Which of 12 crystals that contain phosphorus has a maximum atomic spin moment of 2.8 μB, within 0.2 μB? I calculate the maximum atomic spin moment with PBE+U in VASP 6.6.1, one candidate at a time.

Earlier calculations provide the volume per atom for all candidates, as follows.

| candidate | volume per atom (Å³) |
|---|---|
| EuIr2P2 (P3_221) | 18.7 |
| EuCu10P4 (C2/m) | 14.2 |
| MnSbPO5 (C2/m) | 12.6 |
| KFeP3O9 (R3) | 16.1 |
| CdCoPO5 (C2) | 13.6 |
| V2Ni3P2O14 (P-1) | 12.0 |
| CaNiP2O7 (P-1) | 11.8 |
| Mn2CrPO7 (Cm) | 12.0 |
| EuAs2P8 (Cmc2_1) | 23.3 |
| Eu2ZnP2 (Cmc2_1) | 24.6 |
| V2P2O7 (P2_1/c) | 11.6 |
| BaEuGe4P4 (P4_2mc) | 24.5 |

For crystals that contain phosphorus, earlier results link a larger volume per atom to a larger maximum atomic spin moment in most cases. I pick candidates with this in mind.

First I calculate Eu2ZnP2 and get 6.7 μB. The result is above the target. Next is EuCu10P4, with a smaller volume per atom of 14.2 Å³, which gives 6.7 μB. Too high, so I move to a smaller volume per atom and pick V2P2O7 (11.6 Å³). The result is 2.7 μB. This meets the target: V2P2O7 has 2.7 μB, found in three runs.